# Target transverse speed of sound within crystals that contain cadmium

Among 14 crystals that contain cadmium, one with a transverse speed of sound of 2.349 km/s is sought. The tolerance is 0.030 km/s. Calculations run one by one with LAMMPS and Stillinger-Weber.

The mean atomic mass of each candidate is already known. The table lists it.

```
candidate      structure  mean atomic mass (u)
Zn2Cd2HgS5           R3m                 71.65
Cd4Te2SeS             Cm                101.98
Cd2Hg2TeSeS2        Amm2                112.09
CdHgTeS              R3m                118.16
ZnCd2HgSe4            Pm                100.83
Cd3Hg3Te2SeS3       P31m                114.11
Zn2CdHgS4             Cm                 71.50
CdHg2S3            I-4m2                101.63
Cd5Te4Se            Imm2                115.14
Cd4Hg2SeS5          P3m1                 90.84
ZnCd3Se4              Pc                 89.81
Cd2Hg3Te3Se2        Imm2                136.73
Zn2Cd4TeS5            C2                 72.36
Cd6TeSeS4           P3m1                 84.11
```

Earlier results for crystals that contain cadmium show a trend. Those with a higher mean atomic mass mostly have a lower transverse speed of sound. This guides the choice of candidate.

The first candidate is Zn2CdHgS4. Its transverse speed of sound comes out as 2.489 km/s.

The value is too high. The search moves to a higher mean atomic mass. For Cd6TeSeS4, with 84.11 u, the result is 2.546 km/s.

The result for Cd6TeSeS4 moved away from the target. This runs against the rule of thumb. So the mean atomic mass is not all that counts. The search goes on. Being too high, this points towards a higher mean atomic mass. The candidate ZnCd3Se4, with a mean atomic mass of 89.81 u, gives 2.354 km/s.

With this result the search is complete after three runs. This crystal is the answer.